# Tuning the density of HfTiPb2O6 (P4/mmm) by pressure

This search concerned the pressure needed for HfTiPb2O6 (P4/mmm) to reach a density of 9.563 g/cm³, within 0.020 g/cm³. The density was calculated with r2SCAN, using the unnamed code. Runs could be performed only at 0, 3, 6 and 9 GPa.

Starting at 0 GPa, the first result was 9.274 g/cm³.

The result up to this point had been too low. As pressure raises the density, 6 GPa lay on the side that should correct this, and it gave 9.563 g/cm³. This was within the tolerance, and the search ended there.